## The pressure at which LuBi (rock salt) has the wanted density

I looked for the pressure at which the density of LuBi (rock salt) hits 10.48 g/cm³ (tolerance 0.08 g/cm³), using r2SCAN in the unnamed code. Runs are only available at -2, -1, 0, 0.3, 0.7, 1.5, 3, 5, 7.5 and 10 GPa.

Starting at 0 GPa: 10.70 g/cm³.

Since pressure raises the density and the value so far is too high, -2 GPa is the next setting to try. It gives 10.32 g/cm³.

Drawing a straight line through the last two results gives about -1.16 GPa. At -1 GPa, the closest setting, the result is 10.51 g/cm³.

Close enough to 10.48 g/cm³, so that ends the search after three runs.